Matching a target mean nearest-neighbour distance in Sn2TeSeS2 (P3m1) by varying the biaxial strain in the (0001) plane

For Sn2TeSeS2 (P3m1), a mean nearest-neighbour distance of 2.6849 Å is wanted, within 0.0010 Å. The biaxial strain in the (0001) plane that gives it is found from LDA calculations in CP2K. No settings other than -0.75, 0, +0.75 and +1.5 % can be used for the runs.

The first run is made at +1.5 %. It gives 2.6934 Å. 0 % is chosen next. The reason is that the current value is too high and stretching a crystal usually moves its atoms apart. The run at 0 % gives 2.6778 Å. A straight line through the last two runs reaches the target at about +0.68 %. The nearest available setting is +0.75 %. It gives 2.6854 Å. The target of 2.6849 Å is therefore reached within the tolerance. The search stops here.